Finding the share of Se replaced by S that gives KLiSe (P4/nmm) a chosen entropy at 298 K

At what share of Se replaced by S does the entropy at 298 K of KLiSe (P4/nmm) come to 28.89 J/(K·mol of atoms), within 0.30 J/(K·mol of atoms)? I answered this with PBEsol calculations in VASP. Only a fixed set of settings was available for the calculations, namely 0, 25, 50, 75 and 100 %, so the answer has to be one of these.

The first run, at 50 %, gives 31.59 J/(K·mol of atoms). As the value is too high and the right direction is not yet known, the next run was at 0 %. It gives 33.95 J/(K·mol of atoms). The value moved away from the target, so 100 %, on the opposite side, was tried next and gives 28.91 J/(K·mol of atoms). This is close enough to 28.89 J/(K·mol of atoms) to meet the tolerance, and so the search ended.